**Which biaxial strain in the (001) plane gives WSi2 (I4/mmm) the Drude plasma energy we want**

We want the biaxial strain in the (001) plane at which WSi2 (I4/mmm) has a Drude plasma energy of 2.867 eV, give or take 0.020 eV. I used PBEsol in GPAW to find it. I can only run it at -2.25, -1.5, -0.75 and 0 %.

I started at 0 %. That gives 2.781 eV. Since the first run already used a setting at the end of the range, there was nowhere to go but back. Its value had been too low. I moved to −0.75 %. That run gives 2.869 eV. That is within the tolerance, so the search stops here.